The objective is a minimum direct gap of 3.43 eV for Sr3ZrHfTiO9 (Amm2), to within 0.01 eV, by adjusting the pressure. Each run is an r2SCAN calculation in VASP 6.6.1. Only the following settings can be evaluated: 0, 3, 6 and 12 GPa.

The starting point is 0 GPa. The result there is 3.35 eV. The first run, at the extreme setting, fell short of the target. The search is thus confined to one side, and the next run, at 6 GPa, gives 3.47 eV. Drawing a straight line through the two most recent results gives an estimate of about 4.0 GPa. At 3 GPa, the nearest setting available, the value is 3.41 eV. The search ends without a setting that satisfies the tolerance. Between the adjacent settings 3 GPa and 6 GPa the result crosses 3.43 eV, but neither value is close enough. Of the two, 3 GPa comes closest with 3.41 eV. Interpolating linearly, the target would be reached at about 4.0 GPa.